# A target ionisation energy among films with (110) faces

Task: pick out, from 14 films with (110) faces, one with an ionisation energy of 5.1 eV (within 0.1 eV). The ionisation energy comes from r2SCAN runs in VASP, one crystal per run. Before these calculations, each crystal structure had been relaxed with PBEsol. The table shows the band gap for every candidate, taken from earlier calculations.

| candidate | crystal structure | film | band gap (eV) |
|---|---|---|---|
| InAs(110) | – | 13 Å, As at the surface | 0.911 |
| Li3Al3H2F10(110) | – | 9 Å, H at the surface | 6.342 |
| NaLiCl2(110) | P4/mmm | 13.4 Å | 6.223 |
| MgCdSe2(110) | I-42d | 4.2 Å | 2.908 |
| GeSn(110) | zinc blende | 6.5 Å, H-capped | 1.246 |
| Al5As2P3(110) | – | 10 Å, As at the surface | 1.118 |
| InP(110) | – | 8 Å, P at the surface | 1.609 |
| C(110) | diamond | 5.0 Å, H-capped | 2.774 |
| PbSnS2(110) | P4/mmm | 11.7 Å | 1.268 |
| InSb(110) | – | 12 Å, Sb at the surface | 0.840 |
| SnC(110) | zinc blende | 3.6 Å, H-capped | 3.320 |
| KTi2AlO6(110) | Amm2 | 6.4 Å | 0.725 |
| CdGeP2(110) | I-42d | 8.1 Å | 1.034 |
| In2SbAs(110) | – | 9 Å, As at the surface | 0.900 |

Among films with (110) faces, a larger band gap mostly goes with a higher ionisation energy. We use this to choose the next candidate.

Start with Al5As2P3(110). The calculated ionisation energy is 5.8 eV.

This is above the target. Next comes KTi2AlO6(110), whose band gap is smaller: 0.725 eV. It gives 4.0 eV.

The last two results, joined by a straight line, point to a band gap of roughly 0.965 eV. Next: InAs(110) (0.911 eV), result 5.1 eV.

So this crystal is the one sought. We stop here.